## A crystal with the wanted ionisation energy among films with (11-20) faces

Using PBEsol in Quantum ESPRESSO, we calculate the ionisation energy of 13 films with (11-20) faces one by one until one reaches 5.63 eV within 0.06 eV. Earlier calculations give the following band gap for the candidates:

| candidate | crystal structure | film | band gap (eV) |
|---|---|---|---|
| ScInSO(11-20) | – | 7 Å, O at the surface | 1.34 |
| Zn4CdSe5(11-20) | R3m | 6.1 Å | 1.80 |
| SiGe2Sn(11-20) | R3m | 8.2 Å, H-capped | 1.00 |
| ScGaN2(11-20) | R-3m | 4.7 Å | 0.17 |
| TaSiC2(11-20) | R3m | 6.4 Å | 0.16 |
| LiAgF2(11-20) | P6_3/mmc | 7.3 Å | 1.72 |
| AlInP2(11-20) | R3m | 4.0 Å | 1.96 |
| AlGaIn3As5(11-20) | R3m | 4.2 Å | 1.57 |
| GeSe(11-20) | R3m | 7.8 Å | 0.65 |
| Mg3ZnS4(11-20) | R-3m | 5.5 Å | 0.37 |
| MgZnSeS(11-20) | R3m | 10.0 Å | 2.27 |
| InAgSe2(11-20) | P3m1 | 8.6 Å | 0.82 |
| ZnCdSe2(11-20) | R3m | 10.3 Å | 1.42 |

For films with (11-20) faces, earlier results link a larger band gap mostly to a higher ionisation energy. The next candidate is chosen accordingly. SiGe2Sn(11-20) comes first and gives 4.51 eV. This is too low, so next is a crystal with a larger band gap: AlInP2(11-20), with 1.96 eV. It gives 5.74 eV. Linear estimate from the last two results: band gap about 1.87 eV. Nearest remaining: Zn4CdSe5(11-20), with 1.80 eV, giving 5.67 eV. This crystal is therefore the one looked for. Search complete after three runs.